At which biaxial strain in the (001) plane does the volume per atom of ZnCdTe2 (P-4m2) come to 30.85 Å³, within 0.04 Å³? Calculations with revTPSS in VASP are used to answer this. Calculations are available only at the following settings: -3, -2, -1 and 0 %.

At -3 %, the first run yields 30.61 Å³.

It is known that stretching a crystal usually gives it more volume. With the current value too low, the next run therefore uses -2 % and returns 30.88 Å³. That is close enough to 30.85 Å³, and no further runs are made. In total two runs were needed.